We search for the share of Ge replaced by Sn that sets the lattice parameter b of WSiGe (Cmmm) to 8.051 Å within 0.007 Å. Each run uses r2SCAN in the unnamed plane-wave code. Calculations are available only at 0, 8.33, 12.5 and 25 %.

We begin with 0 %, which gives 7.988 Å. A value that is too low results from the first, extreme setting. Only the settings on one side stay in play. 12.5 % follows and gives 8.055 Å.

This agrees with the target within the tolerance, and the search ends. By interpolation, the setting for exactly 8.051 Å is about 11.75 %.